**Selection by longitudinal speed of sound within crystals that contain gold**

This section reports on a search among 13 crystals that contain gold for one with a longitudinal speed of sound of 3.38 km/s, with a tolerance of 0.08 km/s. Each candidate is calculated in turn with HSE06 in the unnamed code.

For each candidate, the mean nearest-neighbour distance has been determined in earlier calculations. These values are as follows.

```
candidate              mean nearest-neighbour distance (Å)
AuSn (NiAs type)                                     2.835
InNi2Au (P4/mmm)                                     2.688
InAuSn (half-Heusler)                                2.878
AuPb (NiAs type)                                     2.901
Zn2AlAuTe4 (I-42m)                                   2.653
NbAu3 (P4/mmm)                                       2.888
InAuPd2 (P4/mmm)                                     2.836
Au3N (ReO3 type)                                     2.140
NiAu2Sn (P4/mmm)                                     2.789
ScAuO2 (R-3m)                                        2.058
AuSi (NiAs type)                                     2.627
AlGaAu2O4 (R-3m)                                     1.993
Ca2AuBrO2 (R-3m)                                     2.281
```

Among crystals that contain gold, earlier results indicate that a larger mean nearest-neighbour distance mostly goes with a lower longitudinal speed of sound. The selection of candidates is guided accordingly.

The first candidate is Ca2AuBrO2, whose longitudinal speed of sound comes out as 4.14 km/s.

As the value is too high, the search moved to a larger mean nearest-neighbour distance, taking AuSi (2.627 Å). The outcome was 3.66 km/s.

The last two results, taken on a straight line, point to a mean nearest-neighbour distance of approximately 2.829 Å. This is best matched among the remaining crystals by AuSn, with 2.835 Å. The result was 3.13 km/s.

A linear estimate from the last two results suggests a mean nearest-neighbour distance of roughly 2.737 Å. The closest remaining candidate is InNi2Au, with 2.688 Å, whose calculation yielded 4.43 km/s.

A straight line through the last two results places the target at a mean nearest-neighbour distance of about 2.807 Å. Of the remaining candidates, NiAu2Sn comes nearest, at 2.789 Å, and it gave 3.37 km/s.

This crystal meets the requirement, and the search is accordingly closed.